The question addressed here is the pressure needed for the basal-plane Drude plasma energy of NbN (NiAs type) to reach 3.28 eV within 0.01 eV. It is answered by PBEsol calculations run in the unnamed code. Calculations are available only at 0, 4, 8 and 12 GPa.

The initial run is made at 8 GPa and gives 3.33 eV. The result lies above the target. To find out which way to move, a second run is made at 12 GPa, giving 3.38 eV. From a linear estimate through the last two points, the target lies at about 4.0 GPa. The next run therefore uses 4 GPa and gives 3.29 eV. This meets the target 3.28 eV within the tolerance, and no further run is needed.